Strain along [111] under uniaxial stress as a means of setting the volume per atom of Cs2SiF6 (Fm-3m)

The aim is to find the strain along [111] under uniaxial stress that brings the volume per atom of Cs2SiF6 (Fm-3m) to 19.335 Å³ with a tolerance of 0.010 Å³. Calculations are carried out at the PBEsol level in the unnamed code. The settings considered here are limited to -2, -1, 0, +1 and +2 %.

At −2 %, the first run returns 19.137 Å³. The present value is too low. Because stretching a crystal usually gives it more volume, the appropriate next setting is 0 %, and this yields 19.260 Å³.

A linear estimate based on the last two runs places the target near +1.2 %. The closest setting available is +1 %, which yields 19.329 Å³. This value meets the target within the tolerance, and no further calculations are required.